### Selecting from crystals of space group Pmn2_1 that contain germanium by density

The task is to find which of 9 crystals of space group Pmn2_1 that contain germanium has a density of 11.3 g/cm³, within 0.2 g/cm³. The density is calculated for one candidate at a time with PET-OMAD-S in UPET.

To guide the choice, here is the mean atomic mass of every candidate, known before the search.

```
candidate,mean atomic mass (u)
Ir2SiGe,121.29
Pd2GeSn,101.05
TiPtGe2,97.05
CoNiGe2,65.72
HfPtGe2,129.71
ZrNiGe2,73.79
GeSnO4,42.56
NiIrGe2,99.04
ZrPtGe2,107.89
```

Among crystals of space group Pmn2_1 that contain germanium, a higher mean atomic mass has mostly gone with a higher density in earlier results, and the search uses this to choose the next candidate.

The search begins with Ir2SiGe, whose density is 13.7 g/cm³. Too high, so we choose a lower mean atomic mass. The next candidate is NiIrGe2 (99.04 u), which gives 11.4 g/cm³. NiIrGe2 meets the target with 11.4 g/cm³, after two runs.